### Which biaxial strain in the (0001) plane gives Zn2CdHgS4 (P3m1) the maximum zone-centre phonon frequency without LO shift we want?

At which biaxial strain in the (0001) plane does the maximum zone-centre phonon frequency without LO shift of Zn2CdHgS4 (P3m1) reach 324 cm⁻¹, to within 1 cm⁻¹? Calculations with PBEsol in VASP can answer that. Not every setting is open to calculation. Runs can be carried out at -1.2, 0, +1.2 and +2.4 % only.

Starting at 0 %, the calculation gives 333 cm⁻¹. That is too high, and one run does not show which way to go, so a second run is made at −1.2 %. It gives 339 cm⁻¹. Wrong direction, then. Trying +2.4 %, on the other side, gives 324 cm⁻¹. That meets the target within the tolerance, so no further runs are needed.